### Search among crystals of space group Pmmn for a wanted minimum direct gap

Aim: among 9 crystals of space group Pmmn, find one with a minimum direct gap of 2.34 eV, within 0.10 eV. Candidates are calculated one by one with r2SCAN in VASP 6.6.1. The structures used here were first relaxed with PBE.

Known in advance for all candidates: the mean atomic mass.

| candidate | mean atomic mass (u) |
|---|---|
| ZrHfS4 | 66 |
| ScInN2 | 47 |
| ZrHfSe4 | 98 |
| ZrHfO4 | 56 |
| GePbTeS | 110 |
| ZnPbTeS | 108 |
| HfTiO4 | 48 |
| CaTi2O5 | 27 |
| CdPbTeS | 120 |

Among crystals of space group Pmmn, those with a higher mean atomic mass have mostly had a smaller minimum direct gap in earlier results. The choice follows this trend.

The first candidate, GePbTeS, gives 0.68 eV. Being below the target, this result points to a crystal with a lower mean atomic mass. ZrHfS4, whose mean atomic mass is 66 u, gives 1.16 eV. Since the value is below the target, ScInN2 follows, with its lower mean atomic mass of 47 u. It gives 2.33 eV. This crystal meets the target within tolerance, found after three runs. End of search.